At which biaxial strain in the (0001) plane does the mean nearest-neighbour distance of CdHgTeSe (P3m1) reach 2.6965 Å, within 0.0010 Å? This was determined by r2SCAN calculations in VASP. The available settings are limited to -3, -2, -1 and 0 %.

The first run, at 0 %, gives 2.7126 Å. The result up to this point is too high. Given that stretching a crystal usually moves its atoms apart, the setting −1 % is taken next, and it gives 2.7040 Å. A linear estimate from the last two results places the target near −1.9 %, so the next run is made at −2 %, yielding 2.6958 Å. The tolerance is satisfied with this run, which concludes the search after three runs.